## Reaching a target band gap in Li2O (antifluorite) by varying the pressure

We want the pressure at which Li2O (antifluorite) has a band gap of 4.94 eV. A deviation of up to 0.01 eV is acceptable. The calculations use LDA in Elk. The atomic positions and cells had already been relaxed with PBEsol. Only the settings 0, 2.5, 5 and 10 GPa are open to us.

The search starts at 0 GPa, which gives 4.85 eV. The first run used an extreme setting. Its value is too low. Only settings on one side remain. The next run uses 5 GPa. It gives 4.94 eV. This falls within the tolerance. No further runs are needed.